At which biaxial strain in the (010) plane does the in-plane stress of TaGaO4 (Cmc2_1) reach 1.5 GPa? We allow a tolerance of 0.4 GPa and find the answer with PET-OMat-S calculations in UPET. Only the following settings are open to us for calculations: -2, -1, +1 and +2 %. Any answer must come from one of these.

Our first calculation is at -2 %, and the result is -3.9 GPa. Let us use what we know from physics. The current value is too low, and more stretching needs more tensile stress. That points us toward -1 %, and the calculation gives -1.8 GPa. If we draw a straight line through the last two results, it meets the target at roughly +0.6 %. We take the closest available setting, +1 %, and get 1.7 GPa. This is within the tolerance, so we stop. In total the search needed three runs.

The following table gathers the runs we have just walked through, from first to last.

| strain (%) | in-plane stress (GPa) |
|---|---|
| -2 | -3.9 |
| -1 | -1.8 |
| 1 | 1.7 |